At which biaxial strain in the (0001) plane does the strain normal to the plane of Y2CdP2Br2 (R3m) come to −1.14 %, within 0.10 %? The question is addressed by calculations with PBE, carried out in CP2K. Because the runs were restricted to -1.5, -0.75, +0.75 and +1.5 %, intermediate settings are not considered here.

A first calculation is made at +0.75 % and gives −0.61 %.

Given that a crystal that is stretched in a plane usually gets thinner across it, and that the present value is too high, the setting +1.5 % follows. Its result is −1.20 %. The result is close enough to the target value of −1.14 %, so the search ends after two runs.